**Share of Se replaced by S as a control on the density of MgZn2CdSe4 (Cm)**

This search targets a density of 3.8 g/cm³, within 0.1 g/cm³, for MgZn2CdSe4 (Cm). The variable is the share of Se replaced by S, and PBEsol calculations in VASP 6.6.1 supply each value. Only the settings 0, 25, 50, 75 and 100 % enter the calculations, so the answer must come from among them.

At 0 %, the first calculation yields 4.9 g/cm³. With the first run at the edge of the range and its value too high, every remaining candidate lies on one side. The search turns to 25 % and obtains 4.7 g/cm³. We continue in the same direction to 75 %, since the last step did not go far enough. It gives 4.1 g/cm³. The two most recent runs define a straight line that meets the target at about 100 %. The run at 100 %, the nearest available setting, gives 3.8 g/cm³. With this result inside the tolerance, the search concludes.